To find which of 10 crystals of space group I4mm that contain oxygen reaches a band gap of 2.392 eV (within 0.090 eV), I calculated candidates one after the other using rSCAN in VASP. The crystal structures were relaxed with PBEsol before these calculations.

Below is the mean atomic mass of each candidate, which was known beforehand.

| candidate | mean atomic mass (u) |
|---|---|
| RuWO5 | 52 |
| WGeO5 | 48 |
| TaSbO5 | 55 |
| Sr3NbAlO7 | 41 |
| K3NaBr2O | 45 |
| HfSnPb3O7 | 86 |
| TiWO5 | 45 |
| Sr3HfSnO7 | 56 |
| HfWO5 | 63 |
| WSnO5 | 55 |

Earlier results for crystals of space group I4mm that contain oxygen show that those with a higher mean atomic mass mostly have a larger band gap as well, so I used that to guide the choice.

RuWO5 came first and gave 0.000 eV.

With the result too low, HfSnPb3O7 came next because of its higher mean atomic mass (86 u). It gave 2.431 eV.

That matches the target of 2.392 eV, so the search among the crystals ended here after two runs.